## Selection of a crystal with a given band gap from crystals of four elements

A band gap of 2.1 eV, within 0.1 eV, is looked for among 14 crystals of four elements. Candidates are calculated singly with HSE06 in VASP. All structures had been relaxed beforehand, with PBEsol.

For each candidate, the mean atomic mass is known beforehand. These values are listed here.

| candidate | structure | mean atomic mass (u) |
|---|---|---|
| LiScTeSe | R3m | 64.6 |
| AlB3P2N2 | P3m1 | 18.7 |
| Ca2TiPbO6 | Fm-3m | 43.1 |
| CaLi3GaTe4 | P-43m | 71.2 |
| Na2AlGaO4 | P-3m1 | 25.8 |
| CsTlP2S6 | Imm2 | 59.2 |
| ZnAl4CdO8 | F-43m | 29.6 |
| LaMgScO4 | I4mm | 38.9 |
| NaLiV2O6 | C2/c | 22.8 |
| Ba2TiMnO6 | Fm-3m | 47.3 |
| Sr2TiSnS6 | P-3m1 | 53.4 |
| Ca4ZrHf3Te12 | P-1 | 115.9 |
| CsK3Se5S | P1 | 67.7 |
| Cs2MnHF5 | I4mm | 46.3 |

The candidates were chosen with the help of a trend seen in earlier results for crystals of four elements: where the mean atomic mass is higher, the band gap is mostly smaller.

The first candidate is ZnAl4CdO8, for which 5.0 eV is obtained. The result is above the target. CaLi3GaTe4, whose mean atomic mass is higher (71.2 u), is calculated next, and 1.4 eV is obtained. Fitting a straight line to the last two results gives a mean atomic mass of about 63.1 u. So LiScTeSe is next, at 64.6 u. Its result is 1.7 eV. Following a straight line through the last two results, a mean atomic mass of about 55.8 u should fit. Sr2TiSnS6, with 53.4 u, is the nearest remaining and gives 1.1 eV. The rule of thumb is not followed by Sr2TiSnS6, whose result lies further from the target. Other factors than the mean atomic mass must play a part, and the search is continued. Since the value is too low, a lower mean atomic mass is looked for. LaMgScO4 (38.9 u) is chosen and gives 4.2 eV. The linear estimate from the last two results is a mean atomic mass of about 48.7 u. The remaining candidate nearest to that is Ba2TiMnO6, at 47.3 u, and it gave 2.1 eV. This crystal is therefore the one that was sought, and the search ends after six runs.